### MgSn3O4 (Amm2): the biaxial strain in the (001) plane needed for a wanted band gap

The aim is to find the biaxial strain in the (001) plane at which MgSn3O4 (Amm2) has a band gap of 1.24 eV, to within 0.01 eV. I use LAK in VASP. Structures had been relaxed with PBE+D3(BJ) prior to these runs. I can run calculations only at the following settings: -0.8, 0, +0.8 and +1.6 %.

I start at 0 % and obtain 1.26 eV.

This is too high. A single run does not tell me the direction, so I add a run at +1.6 % and get 1.34 eV.

Since the last step went the wrong way, the next run is at -0.8 %. The result is 1.21 eV.

The search ends without a match. Results for -0.8 % and 0 %, adjacent settings, fall on either side of 1.24 eV, and both are outside the tolerance. 0 % comes closest at 1.26 eV. Interpolating linearly between them, I estimate the target setting at about -0.32 %.

Table of runs, in order of execution:

\begin{tabular}{lr}
\hline
strain (\%) & band gap (eV) \\
\hline
0 & 1.26 \\
1.6 & 1.34 \\
-0.8 & 1.21 \\
\hline
\end{tabular}